# Looking through crystals of two elements for a crystal with a given density

We search 11 crystals of two elements for one with a density of 3.08 g/cm³ to within 0.30 g/cm³, running PBE calculations in VASP one candidate at a time. For every candidate, the mean atomic mass is already known and listed here.

| candidate | structure | mean atomic mass (u) |
|---|---|---|
| Ti2In | P4/mmm | 70 |
| Be6S | P4/mmm | 12 |
| Hf4Te | P6/mmm | 168 |
| NaH3 | P6_3/mmc | 7 |
| WTe3 | Fm-3m | 142 |
| WSb | CsCl type | 153 |
| TeO | P4_2/mmc | 72 |
| Si4Se3 | Pmm2 | 50 |
| SrRh3 | Fm-3m | 99 |
| TeS2 | CdI2 type | 64 |
| Al3O2 | P-3m1 | 23 |

In earlier results for crystals of two elements, mean atomic mass and density mostly rise together: a higher mean atomic mass tends to mean a higher density.

Our first calculation is for Ti2In, and it gives a density of 5.90 g/cm³.

We need to come down, so we try a lower mean atomic mass: Al3O2 at 23 u, which gives 2.97 g/cm³.

That matches the target of 3.08 g/cm³, so this is the crystal we were looking for, found after two runs.